Calculations with PET-OMat-S in UPET 0.3.1 are used to search 17 crystals that contain molybdenum for one whose bulk modulus comes to 270 GPa, allowing a deviation of 10 GPa, with one candidate calculated at a time.

As a starting point, the table below collects the volume per atom of each candidate, as obtained in earlier calculations.

| candidate | volume per atom (Å³) |
|---|---|
| RuMo5N6 (P-3m1) | 10.0 |
| Al5RhMo2 (P4/mmm) | 15.1 |
| Nb2Mo2SeS5 (Pm) | 17.8 |
| NbRu4MoC6 (P-6m2) | 10.2 |
| VCo2MoAs4 (P-6m2) | 14.9 |
| Co5Mo3 (R32) | 12.5 |
| VW2MoSi8 (P4/mmm) | 13.5 |
| CoIrW5Mo (Pmm2) | 15.4 |
| TaMo (Cmmm) | 16.9 |
| WMo3N4 (P-3m1) | 10.1 |
| Re5Mo3 (P4/mmm) | 15.4 |
| PtIrMo6 (Pm-3) | 15.6 |
| Na4WMoO8 (F-43m) | 14.1 |
| TiCo2MoSi2 (Pmc2_1) | 12.8 |
| W3MoN4 (P-6m2) | 10.3 |
| Hf3Mo2N5 (R-3m) | 11.1 |
| Mo6SiGe (Pm-3) | 15.0 |

Earlier results for crystals that contain molybdenum show that those with a larger volume per atom mostly have a lower bulk modulus, and this trend guides the choice of candidates.

The search opens with TaMo, for which the bulk modulus comes to 220 GPa. With the value too low, the next choice is CoIrW5Mo, which has a smaller volume per atom of 15.4 Å³ and gives 276 GPa. This is accordingly the crystal that the search set out to find.